Objective: the share of Ga replaced by In at which AlGa3O6 (R3) has a band gap of 4.660 eV, to within 0.090 eV. Method: mBJ as implemented in VASP 6.6.1. All structures had been relaxed with PBEsol prior to these calculations. Calculations are available only at the following settings: 0, 33.3, 66.7 and 100 %.

The search starts at 0 %, giving 5.395 eV. An extreme setting was tried first. Its result was too high, which leaves only the settings on one side of it. Of these, 66.7 % is run next and gives 4.108 eV. From a straight line through the last two runs, the target lies at about 38 %. The run at 33.3 %, the closest available setting, gives 4.679 eV. This lies within the tolerance, and the search ends.

The runs, in chronological order, are summarized in the following table.

```
share replaced (%)	band gap (eV)
0	5.395
66.7	4.108
33.3	4.679
```